We searched 14 crystals that contain cobalt for a mean nearest-neighbour distance of 2.5881 Å within 0.0100 Å, running r2SCAN in VASP on one candidate at a time.

For guidance, the mean atomic mass was already available for every candidate, as listed.

```
candidate,structure,mean atomic mass (u)
Co3Pt,Cu3Au type,93
La3Co2,R-3,107
HfCoRuSi2,Cmme,79
ZrCo2Si2,I4/mmm,53
Co4NiSi10,Immm,38
Co2NiSe4,C2/m,70
TiTaCo2Ru2,Imm2,91
Co4RuMo3,C2,78
LaCo2C2,I4/mmm,56
Co4NiSi10,R-3m,38
Al4CoNiPt2,Cmmm,77
Co3PtSi8,Cmmm,50
CoPt2RuSi4,Pm,83
Co3PtSi2Ge2,Pm,72
```

Among crystals that contain cobalt, earlier results had shown that the mean nearest-neighbour distance was mostly larger where the mean atomic mass was higher. We used this to pick candidates.

The search began with Co3PtSi8, at 2.3039 Å. The result was below the target, so Co3Pt came next, at a higher mean atomic mass of 93 u. It gave 2.5842 Å. This crystal was the one sought, which ended the search.